## Which biaxial strain in the (0001) plane yields the wanted effective hole mass in Cs2O (R-3m)

At what biaxial strain in the (0001) plane does the effective hole mass of Cs2O (R-3m) reach 2.448 mₑ, within 0.008 mₑ? Calculations with revPBE+D3(BJ) in SIESTA answer this. Calculations can be done for -2.25, -1.5, -0.75 and 0 % and for no other setting.

At 0 %, the result is 2.463 mₑ. The result is too high, and the first run sat at the edge of the range. So only one direction is left. Running -1.5 % gives 2.362 mₑ.

The target is crossed somewhere between -1.5 % and 0 %. A run at -0.75 % gives 2.422 mₑ. The search ends without a match. The target, 2.448 mₑ, lies between the results for -0.75 % and 0 %, and both miss the tolerance. Closest: 0 %, giving 2.463 mₑ. Linear interpolation puts the target near -0.27 %.